## Picking one crystal from crystals of space group I-42m by its bulk modulus

Among 12 crystals of space group I-42m, one with a bulk modulus of 70.01 GPa, within 1.00 GPa, is sought. Each candidate gets its own PET-OMAD-S calculation in UPET 0.3.1.

Known mean nearest-neighbour distance of the candidates, taken from earlier calculations:

| candidate | mean nearest-neighbour distance (Å) |
|---|---|
| Ag2HgSiTe4 | 2.63 |
| In4AsP3 | 2.56 |
| CdAg2SiSe4 | 2.42 |
| Al4Ga4Sb6PN | 2.44 |
| MgZn2CdS4 | 2.37 |
| Mg2GaAgTe4 | 2.69 |
| In2HgTe4 | 2.82 |
| InB3P4 | 2.05 |
| GaAl3As4 | 2.46 |
| In4SbP3 | 2.58 |
| In4BiP3 | 2.59 |
| Sc2CuAgS4 | 2.35 |

Earlier results for crystals of space group I-42m show that those with a larger mean nearest-neighbour distance mostly have a lower bulk modulus. This guides the choice.

The first candidate is Mg2GaAgTe4. Its bulk modulus comes out as 38.82 GPa.

Since the value is too low, Al4Ga4Sb6PN is tried next for its smaller mean nearest-neighbour distance of 2.44 Å. It gives 58.34 GPa.

The last two results give a linear estimate of about 2.29 Å for the mean nearest-neighbour distance. Among the remaining crystals Sc2CuAgS4 is closest, at 2.35 Å. It gives 70.42 GPa.

This is the crystal sought, and the search ends.